Matching a required maximum zone-centre phonon frequency without LO shift within crystals of space group R3m

Which of 10 crystals of space group R3m has a maximum zone-centre phonon frequency without LO shift of 197.00 cm⁻¹, within 20.00 cm⁻¹? We calculate the maximum zone-centre phonon frequency without LO shift one candidate at a time with PET-OMAD-S+D3(BJ) in UPET. For each candidate, the mean nearest-neighbour distance is known from earlier calculations and is listed below.

| candidate | mean nearest-neighbour distance (Å) |
|---|---|
| GaAlP2 | 2.34 |
| ScSbSe3 | 2.68 |
| SbAsTe2Se | 2.86 |
| GaAlN2 | 1.90 |
| GaInSb2 | 2.66 |
| Al4SbAs3 | 2.46 |
| GaAlAs2 | 2.43 |
| YAl2InN4 | 2.16 |
| Zn5TeS4 | 2.32 |
| GaAlSb2 | 2.62 |

Prior data on crystals of space group R3m link a larger mean nearest-neighbour distance with a lower maximum zone-centre phonon frequency without LO shift in most cases. This relation directs the search.

First, GaAlSb2 is calculated, yielding 328.33 cm⁻¹.

Since the value lies above the target, we choose SbAsTe2Se, a crystal with a larger mean nearest-neighbour distance (2.86 Å). It returns 194.49 cm⁻¹.

This crystal meets the target of 197.00 cm⁻¹ within the tolerance, so the search stops here.